This problem asks for the strain along [1-100] under uniaxial stress that brings the density of FeNi2Pt (P-6m2) to 12.23 g/cm³, within 0.01 g/cm³. Each run is a PBE calculation in VASP. Calculations can be carried out only at the following settings: -2.4, -1.2, 0, +1.2 and +2.4 %.

A first run is made at -1.2 %. It gives 12.17 g/cm³. It is known that stretching a crystal usually lowers its density. As the value so far is too low, the next setting lies on the side this indicates, and the run at -2.4 % gives 12.23 g/cm³. This result is acceptable within the tolerance, which ends the search.